The question is which of 11 films with (100) faces has a work function of 3.4 eV, within 0.1 eV. The work function is calculated with PBEsol in GPAW, one candidate at a time.

The mean nearest-neighbour distance of each candidate, known from earlier calculations, is listed below.

\begin{tabular}{lrrr}
\hline
candidate & crystal structure & film & mean nearest-neighbour distance (Å) \\
\hline
SiC(100) & Ama2 & 7.2 Å & 1.720 \\
RbMnSb(100) & P4/nmm & 9.2 Å & 2.900 \\
NiGe(100) & Pnma & 13.3 Å & 2.337 \\
CeCu2Ge2(100) & I4/mmm & 8.2 Å & 2.528 \\
Ti2NiIrSi2(100) & Pmn2\_1 & 3.7 Å & 2.400 \\
Cu2AuSn(100) & Ama2 & 4.3 Å & 2.613 \\
MoGe2(100) & Pnma & 6.3 Å & 2.566 \\
Lu2InPd2(100) & – & 8 Å, Lu at the surface & 2.792 \\
GaSn2Pb2(100) & P2/c & 6.1 Å & 2.819 \\
Hf2Si3Ge(100) & C2 & 4.4 Å & 2.508 \\
BaAu2Sn2(100) & P4/nmm & 4.8 Å & 2.829 \\
\hline
\end{tabular}

In films with (100) faces, as earlier results show, the work function mostly falls as the mean nearest-neighbour distance rises, being smaller where the mean nearest-neighbour distance is larger, and the choice follows this.

First, NiGe(100) is calculated, giving 4.7 eV. Since the result is too high, RbMnSb(100) is taken next, with its larger mean nearest-neighbour distance of 2.900 Å. It gives 2.6 eV. The last two results, joined by a straight line, point to a mean nearest-neighbour distance of about 2.686 Å. Of the remaining crystals, Cu2AuSn(100), with 2.613 Å, is closest and gives 4.6 eV. A straight line through the last two results puts the target at a mean nearest-neighbour distance of about 2.785 Å. Of the crystals left, Lu2InPd2(100) comes nearest, at 2.792 Å, and gives 3.4 eV. With this value inside the tolerance, the search is complete after four runs.